We seek the pressure at which Sr2MgCu2Bi2O8 (I4/mmm) has a lattice parameter a of 3.679 Å, within 0.002 Å. The calculations use PBE+D3 in CP2K. We can run the calculation at 0, 1.5, 3, 4.5 and 6 GPa, and at no other setting.

At 0 GPa, the first run yields 3.725 Å. The value so far is too high. We know that pressure usually shortens the lattice parameters. The next setting is therefore 3 GPa. It gives 3.701 Å. From the last two runs, a straight line gives about 5.8 GPa. We take 6 GPa, the nearest setting. It returns 3.679 Å. This matches the target of 3.679 Å within the tolerance. The search ends after three runs.